## Finding the isotropic strain that gives MgSe (rock salt) a set width of the top valence band

Task: find the isotropic strain at which the width of the top valence band of MgSe (rock salt) reaches 2.37 eV within 0.01 eV, using PBE calculations in the unnamed plane-wave code. The search is restricted to the settings -1, 0, +0.5, +1 and +2 %.

First, at 0 %, the result is 2.46 eV. Too high, but which way to go is not yet known. At +0.5 %: 2.41 eV.

A straight line through the last two runs reaches the target near +0.90 %. The nearest available setting, +1 %, gives 2.37 eV. This is within the tolerance of the target, so the search ends.